Which of the 9 crystals with the Heusler structure has a maximum zone-centre phonon frequency without LO shift of 364.9 cm⁻¹, give or take 8.0 cm⁻¹? I checked one candidate at a time with vdW-DF-cx calculations in SIESTA 5.4.2. Earlier calculations already give the mean nearest-neighbour distance of every candidate, listed below.

| candidate | mean nearest-neighbour distance (Å) |
|---|---|
| Li2CuP | 2.529 |
| Li2CuAs | 2.600 |
| MgIr2Si | 2.599 |
| LuTlCu2 | 2.821 |
| NaLi2P | 2.731 |
| Ni2AgSn | 2.662 |
| MgIr2Ge | 2.652 |
| LiLuCu2 | 2.761 |
| NaLi2As | 2.806 |

For crystals with the Heusler structure, previous results suggest that the mean nearest-neighbour distance and the maximum zone-centre phonon frequency without LO shift mostly move in opposite directions. Candidates with a larger mean nearest-neighbour distance should therefore have a lower maximum zone-centre phonon frequency without LO shift, and I chose on that basis.

1. Starting with Li2CuP, I got a maximum zone-centre phonon frequency without LO shift of 445.0 cm⁻¹.
2. To bring the value down, I chose Li2CuAs, with a larger mean nearest-neighbour distance of 2.600 Å, and it gave 401.3 cm⁻¹.
3. A linear estimate from the last two results gives a mean nearest-neighbour distance of about 2.659 Å. The nearest candidate still left was Ni2AgSn (2.662 Å), which gave 207.4 cm⁻¹.
4. With the result too low, MgIr2Ge came next because of its smaller mean nearest-neighbour distance (2.652 Å). It gave 358.5 cm⁻¹.

That puts it within the tolerance, so I stopped the search with this crystal.